The goal is to find the share of As replaced by Si at which the volume per atom for EuRh2As2 (I4/mmm) comes to 16.939 Å³, within 0.070 Å³. I ran PBEsol calculations in VASP 6.6.1 at several settings. The calculations can only be done at 0, 50, 75 and 100 %. Any answer has to come from that set.

At 0 %, the first calculation comes out at 17.944 Å³. That first value was too high, and because it came from the setting at the edge of the range, there's just one direction left to try. 50 % came next and gave 16.984 Å³. That's within the tolerance, so the search is done.